Among 11 crystals of space group P3m1, one with a maximum zone-centre phonon frequency without LO shift of 242.3 cm⁻¹ is sought. The tolerance is 10.0 cm⁻¹. Candidates are calculated one after the other with PBE+D3(BJ) in VASP. Earlier calculations give the bulk modulus of each candidate. The table lists them.

```
candidate  bulk modulus (GPa)
TaWSe3S                    57
ZnCdAsI                    31
Ga4TeSeS2                  32
AgSbI4                     30
TiSeS                      42
Mg3Te2Se                   41
CdPbI4                     15
Al4Se3S                    32
LaGaTe3                    32
Mo2SeS3                    61
ZrPI                       33
```

Among crystals of space group P3m1, a higher bulk modulus mostly goes with a higher maximum zone-centre phonon frequency without LO shift. Earlier results show this. The choice of candidate follows from it.

The first candidate is Mg3Te2Se. Its maximum zone-centre phonon frequency without LO shift comes out at 309.1 cm⁻¹. The result is too high. Next comes ZrPI, with a lower bulk modulus of 33 GPa. Its value is 319.6 cm⁻¹. The value for ZrPI lies further off than before. Other things besides the bulk modulus matter. The search proceeds. Since the result is too high, a candidate with a lower bulk modulus is chosen. AgSbI4 has a bulk modulus of 30 GPa and gives 164.4 cm⁻¹. The value falls short. A higher bulk modulus should help. Al4Se3S has 32 GPa and gives 471.1 cm⁻¹. Too high. The next pick is ZnCdAsI, whose bulk modulus is lower, at 31 GPa. The result is 247.6 cm⁻¹. This crystal is the one sought. The search ends.